# On the dependence of the lattice parameter a of HfNb3O8 (Immm) on pressure

The question taken up next concerns HfNb3O8 (Immm): which pressure gives it a lattice parameter a of 6.0806 Å, to within 0.0040 Å? It is settled by calculations with SevenNet-l3i5 in SevenNet. Calculations are available at 0, 3, 6 and 12 GPa and at no other settings.

Starting at 0 GPa gives a value of 6.1553 Å. The value so far is too high. Since pressure usually shortens the lattice parameters, the next setting is 3 GPa, which gives 6.1361 Å. Drawing a straight line through the two latest points, one expects the target at roughly 11.7 GPa. At 12 GPa, the nearest setting available, the calculation gives 6.0818 Å. With this result inside the tolerance, the search stops here, having taken three runs.